The aim is to find the share of Hf replaced by Re at which the lattice parameter a of HfSeS (single layer) reaches 3.26 Å, within 0.02 Å. Calculations with PBEsol in VASP are used to answer this. The choice is limited to 0, 33.3, 66.7 and 100 %, because runs were possible only at these settings.

At 33.3 %, the first calculation gives 3.40 Å. The value is too high. Since a single run does not show the direction, a second run follows at 0 %, giving 3.55 Å. A linear estimate based on the last two runs points to about 64 %. We therefore run at 66.7 %, the closest available setting, and obtain 3.26 Å. The difference from the target is within the tolerance, and the search was complete after three runs.